## Finding the strain along [001] under uniaxial stress that gives AlN (rock salt) a chosen volume per atom

What strain along [001] under uniaxial stress gives AlN (rock salt) a volume per atom of 8.301 Å³, within 0.006 Å³? PBEsol calculations in VASP provide the answer. The choice is limited to -1.5, -0.75, 0, +0.75 and +1.5 %, since runs are possible only there.

At +1.5 %, the first run gives 8.331 Å³. So far the result is too high, and stretching a crystal usually gives it more volume. The search therefore continues with +0.75 %, giving 8.301 Å³. This meets the target of 8.301 Å³ within the tolerance after two runs.